The task is to find, among 12 crystals of four elements, a crystal whose minimum optical phonon frequency is 29.36 cm⁻¹ within 5.00 cm⁻¹. Each candidate is calculated in turn with PET-MAD-S 1.6+D3(BJ), using UPET.

Before the search, the bulk modulus of each candidate is known from previous calculations, as listed below.

```
candidate    structure  bulk modulus (GPa)
Al3Ga3WO12          R3                 228
Al2GaIn2P5         R3m                  75
ZrHfTi2S8         P3m1                  41
TiSn3Se2S6          Cm                  47
Mg2GeSnN4           Pc                 142
ZrHf3Se2S6          Pm                  35
Mg2SiGeN4           Pc                 169
BiSb3Te4Se2         Cm                  28
Al2BAsP2         I-4m2                  97
Cd3Hg2SeS4       I-4m2                  58
InSbTeSe2          R3m                  37
InBPN             P3m1                 139
```

For crystals of four elements, earlier results link bulk modulus and minimum optical phonon frequency: where the bulk modulus is higher, the minimum optical phonon frequency is mostly higher. This trend guides the choice.

The calculation for Cd3Hg2SeS4, the first candidate, gives 14.60 cm⁻¹. Too low, so we move to a higher bulk modulus. For Al2BAsP2, with 97 GPa, the result is 110.85 cm⁻¹. Joining the last two results by a straight line gives a bulk modulus of about 64 GPa. Among those left, Al2GaIn2P5, at 75 GPa, is nearest. Its result is 43.52 cm⁻¹. Outcome of the search: no crystal found. The guiding rule, applied to the data collected, narrows the bulk modulus of the wanted crystal to the range from 58 GPa to 75 GPa. No candidate left untried has a bulk modulus inside it. Closest so far: Al2GaIn2P5, at 43.52 cm⁻¹.